Films with (001) faces that contain ruthenium screened by density of states near the Fermi level

Which of 15 films with (001) faces that contain ruthenium had a density of states near the Fermi level of 1.526 states/eV per atom, to within 0.040 states/eV per atom, was determined by calculating one candidate at a time with PBE in Quantum ESPRESSO.

The mean nearest-neighbour distance of each candidate was known from earlier calculations and is listed in the table below.

| candidate | crystal structure | film | mean nearest-neighbour distance (Å) |
|---|---|---|---|
| Cu2Ru3(001) | – | 10 Å, Cu at the surface | 2.627 |
| RhRu3(001) | Cmcm | 8.6 Å | 2.595 |
| TiRuSi(001) | – | 7 Å, Si at the surface | 2.429 |
| Co5Ru(001) | P2/m | 18.6 Å | 2.485 |
| Co2Ru3(001) | – | 10 Å, Co at the surface | 2.546 |
| Ba2RuO4(001) | I4/mmm | 20.4 Å | 2.239 |
| AlCu2Ru2(001) | – | 7 Å, Cu at the surface | 2.588 |
| RuO2(001) | rutile | 7.8 Å | 1.897 |
| Ti2PtRu2Si(001) | – | 7 Å, Pt at the surface | 2.469 |
| AlCo2Ru2(001) | – | 7 Å, Co at the surface | 2.534 |
| Ru(001) | – | 10 Å, Ru at the surface | 2.634 |
| Ti2Ru2SiC(001) | – | 7 Å, C at the surface | 2.187 |
| Ti2AlRu2Si(001) | – | 7 Å, Al at the surface | 2.460 |
| Ru3Mo2(001) | – | 10 Å, Mo at the surface | 2.685 |
| FeCo2Ni2Ru(001) | – | 12 Å, Ru at the surface | 2.450 |

Earlier results for films with (001) faces that contain ruthenium had shown that those with a larger mean nearest-neighbour distance mostly had a higher density of states near the Fermi level. This guided the choice of candidates. Calculation began with Ti2AlRu2Si(001), whose density of states near the Fermi level came out at 0.825 states/eV per atom. The result fell short of the target, and Ru(001), whose mean nearest-neighbour distance was 2.634 Å, was chosen for its larger mean nearest-neighbour distance. It gave 1.543 states/eV per atom. This was the crystal that had been looked for, and the search ended.